**Screening crystals of space group P4mm for a specified Young's modulus**

Among 9 crystals of space group P4mm, a Young's modulus of 58.6 GPa (tolerance 7.0 GPa) is sought. Each candidate is calculated in turn with MACE-MPA-0 using MACE 0.3.16. Earlier calculations give the volume per atom of each candidate:

| candidate | volume per atom (Å³) |
|---|---|
| Co3Ni3Cu2 | 11.20 |
| RbKNb2O6 | 16.77 |
| MnFe7Ni5Ir | 11.67 |
| FeCo3Ni3Pd | 11.74 |
| MnNi3Pt3Ru | 13.59 |
| Ti3Ta2CuRh4 | 15.17 |
| Al9NiAgIr | 14.84 |
| PdPtGe2 | 16.05 |
| MoTeO6 | 14.22 |

Among crystals of space group P4mm, a larger volume per atom mostly goes with a lower Young's modulus, according to earlier results. The search uses this.

1. The first candidate is FeCo3Ni3Pd, with a calculated Young's modulus of 235.0 GPa.
2. To bring the value down, PdPtGe2 is taken next, with a larger volume per atom of 16.05 Å³. It gives 98.2 GPa.
3. Too high. The next choice is RbKNb2O6, whose volume per atom is larger at 16.77 Å³. It yields 55.8 GPa.

It matches the target of 58.6 GPa. Search complete after three runs.